Take Ru (hcp). Which biaxial strain in the (11-20) plane gives it a density of 12.57 g/cm³, to within 0.01 g/cm³? We'll find out by running EAM in LAMMPS 22 Jul 2025. We can't pick any setting we like. We can run at -3.6, -2.4, -1.2 and 0 %, and only there.

Let's begin at 0 %. We get 12.36 g/cm³. The last value was too low. We know stretching a crystal usually lowers its density. That tells us the side to search. -2.4 % is next, and it gives 12.58 g/cm³. That is inside the tolerance. We end the search after two runs. Interpolated between the runs, the setting for exactly 12.57 g/cm³ is about -2.29 %.